We want to find the biaxial strain in the (001) plane at which ZrHf2S6 (C2/m) has a density of 5.58 g/cm³, give or take 0.02 g/cm³. To find it, we run PET-OMat-S+D3(BJ) calculations in UPET. The available settings are limited to -4.5, -3, -1.5 and 0 %.

Starting at 0 %, the result is 5.47 g/cm³. Our current value is too low, and stretching a crystal usually lowers its density. The search therefore moves to -3 %, which gives 5.70 g/cm³. The last two runs, joined by a straight line, put the target at roughly -1.4 %. At -1.5 %, the closest setting to that, the result is 5.59 g/cm³. This lies within the tolerance around the target of 5.58 g/cm³, and the search stops after three runs.